Calculations with PBE in CP2K 2026.2 are used to find, among 12 crystals that contain nitrogen, a crystal whose effective electron mass equals 0.07 mₑ to within 0.01 mₑ. Only one candidate is calculated at a time. The geometries were not relaxed in these calculations but had been optimized earlier with LDA.

The following table lists the band gap of the candidates as determined in earlier calculations.

| candidate | structure | band gap (eV) |
|---|---|---|
| Sc3GaIn2N6 | C2/m | 0.62 |
| YSc2In2N5 | R3m | 0.70 |
| Al3GaInN5 | R3m | 2.57 |
| YScGaN3 | P3m1 | 0.76 |
| Al4GaInN6 | P3m1 | 1.63 |
| GeSn2N4 | P2_1/m | 0.89 |
| SiGeN2O | Cc | 4.07 |
| YAlGaN3 | P3m1 | 0.96 |
| Lu3GaInN5 | R3m | 1.15 |
| Ge2N2O | Cmc2_1 | 2.92 |
| AlGaIn4N6 | P3m1 | 0.40 |
| TaNO | P2_1/c | 1.97 |

The choice of the next candidate was guided by earlier results for crystals that contain nitrogen, according to which the effective electron mass mostly rises with the band gap.

Starting with TaNO, a value of 0.81 mₑ is obtained. As the value exceeds the target, a candidate with a smaller band gap is chosen, namely AlGaIn4N6 (0.40 eV), which yields 0.07 mₑ. This is within the tolerance of the target, 0.07 mₑ, and this crystal is therefore identified as the one sought. The search ended after two runs.